### The mean nearest-neighbour distance of GeSnSe2 (R-3m) as a function of strain along [1-100] under uniaxial stress

Using SIESTA with LDA, we search for the strain along [1-100] under uniaxial stress giving GeSnSe2 (R-3m) a mean nearest-neighbour distance of 2.8576 Å, within 0.0005 Å. We can run at -0.75, 0, +0.75 and +1.5 % only.

A first run at +0.75 % returns 2.8566 Å.

So far the result is too low. Given that stretching a crystal usually moves its atoms apart, +1.5 % is the natural next step, and it gives 2.8579 Å.

Since this falls within the tolerance, no further run is needed.